Problem: determine the strain along [1-100] under uniaxial stress that gives ZnCdSi2O6 (R3) a density of 5.581 g/cm³ ± 0.007 g/cm³. Method: PBEsol, as run in the unnamed plane-wave code. Only the settings -3, -1.5, 0, +1.5 and +3 % can be computed.

At 0 %, the starting point, the result is 5.609 g/cm³.
The value so far is too high. Since stretching a crystal usually lowers its density, the next setting is +3 %, which gives 5.543 g/cm³.
A straight line through the last two runs reaches the target at about +1.3 %. The nearest available setting is +1.5 %, which gives 5.576 g/cm³.
This agrees with the target of 5.581 g/cm³ to within the tolerance, which ends the search after three runs.